Selecting crystals of space group P4/mmm by volume per atom

This entry searches 13 crystals of space group P4/mmm for a volume per atom of 10.90 Å³ within 0.10 Å³. Each candidate is calculated in turn with PBEsol in VASP.

For every candidate the mean atomic mass is available beforehand:

```
candidate  mean atomic mass (u)
Sr2VCoO6                   38.1
TiZn2Co                    59.4
Nb2CoRu                    86.5
FeCo2Pd                    70.0
Sr2VInO6                   43.7
RuW                       142.5
LuBi2BrO4                  92.1
NaLaPb2O6                  67.2
CrFePt2                   124.5
Al5CuRuW                   60.4
BaMgSn2O6                  49.5
CsKNb2O6                   45.4
ReTcO6                     47.4
```

Among crystals of space group P4/mmm, a higher mean atomic mass has mostly gone with a larger volume per atom in earlier results. The choice of the next candidate relies on this, within crystals of space group P4/mmm only. First candidate: ReTcO6, giving 13.13 Å³. Too high: the search moves to a lower mean atomic mass, choosing Sr2VCoO6 (38.1 u). The result is 10.94 Å³. This crystal is the one sought, and the search ends after two runs.